Progress on matching a set band gap among crystals of four elements

We have been working through 11 crystals of four elements to find one with a band gap of 2.569 eV, within 0.100 eV, by calculating the band gap of each candidate in turn with HSE03 in the unnamed plane-wave code. All calculations start from structures that had previously been relaxed with PBE. Below, each candidate appears with its mean atomic mass, which was available from the outset.

```
candidate           mean atomic mass (u)
LaTi2AuO6 (P4/mmm)                 52.76
LaTi2CuO6 (P4/mmm)                 39.42
K2TaNbO6 (P4/mmm)                  44.80
LaTi2AgO6 (P4/mmm)                 43.85
AlSb2AsP2 (P3m1)                   67.90
LiV2HO6 (R3)                       20.58
Al2Sb2AsP3 (Amm2)                  58.17
AlRuBi2O6 (I4/m)                   64.20
Na2MnFeF6 (C2/m)                   27.08
ZnBe3Te3S (R3m)                    63.41
Sr2HfSnO6 (I4/m)                   56.84
```

Earlier results for crystals of four elements show that those with a higher mean atomic mass mostly have a smaller band gap, and this was used to guide the choice of candidates.

1. Our starting point was Na2MnFeF6, for which the calculation gave 3.001 eV.
2. With the value above the target, we moved to LaTi2CuO6, whose mean atomic mass of 39.42 u is higher, and found 2.713 eV.
3. From a linear estimate based on the last two results we expected the target near a mean atomic mass of 45.59 u, so we took K2TaNbO6, the closest remaining candidate at 44.80 u, and obtained 2.586 eV.

That matches the target of 2.569 eV, and the search was complete.